The aim here is to find at which biaxial strain in the (001) plane the maximum zone-centre phonon frequency without LO shift of LiAlO2 (P4_12_12) comes to 823.3 cm⁻¹, within 1.0 cm⁻¹. I answer this with PBEsol calculations in VASP. Calculations can be carried out only at the following settings: -1.6, -0.8, 0, +0.8 and +1.6 %.

My first run used 0 % and gave a value of 829.6 cm⁻¹. The result is too high, but one point cannot show the direction of change, so I added a run at +0.8 %. This gave 823.1 cm⁻¹. The result agrees with the target within the tolerance, and the search was complete after two runs. Interpolating between the runs, exactly 823.3 cm⁻¹ would be reached at about +0.775 %.